**Searching crystals of space group Imm2 for a given maximum zone-centre phonon frequency without LO shift**

Here the task is to find, among 12 crystals of space group Imm2, a crystal whose maximum zone-centre phonon frequency without LO shift is 447.94 cm⁻¹, with a tolerance of 20.00 cm⁻¹. Each candidate is calculated separately with PET-OMat-S, running UPET. The table below lists the mean nearest-neighbour distance of every candidate, taken from earlier calculations.

| candidate | mean nearest-neighbour distance (Å) |
|---|---|
| Pb3TeSeS | 3.05 |
| HfCrN2 | 2.13 |
| NiPtMo | 2.65 |
| AlIn2SbN2 | 2.19 |
| AlGa4Sb5 | 2.69 |
| CoNiRuGe6 | 2.47 |
| Zn3Te2Se | 2.56 |
| Ga2InSbN2 | 2.18 |
| In7As2P3N2 | 2.45 |
| Sc2AlN3 | 1.99 |
| Cd5TeSe3S | 2.68 |
| Hg4PbS5 | 2.62 |

Within crystals of space group Imm2, earlier results point to a trend: the mean nearest-neighbour distance and the maximum zone-centre phonon frequency without LO shift mostly move in opposite directions. I choose the next candidate with this in mind.

Starting with Pb3TeSeS, I get 162.27 cm⁻¹. The result is too low. The next candidate should have a smaller mean nearest-neighbour distance, so I take Hg4PbS5, with 2.62 Å, and obtain 247.94 cm⁻¹. That is too low, so I turn to a crystal with a smaller mean nearest-neighbour distance: AlIn2SbN2, at 2.19 Å. It gives 631.85 cm⁻¹. A linear estimate from the last two runs gives a mean nearest-neighbour distance of about 2.40 Å. The closest candidate still available is In7As2P3N2, at 2.45 Å, and it comes out at 397.51 cm⁻¹. This is where the search ends without a match. The rule and the results both point to a mean nearest-neighbour distance between 2.19 Å and 2.45 Å, and no untried candidate has one there. The nearest result belongs to In7As2P3N2, at 397.51 cm⁻¹.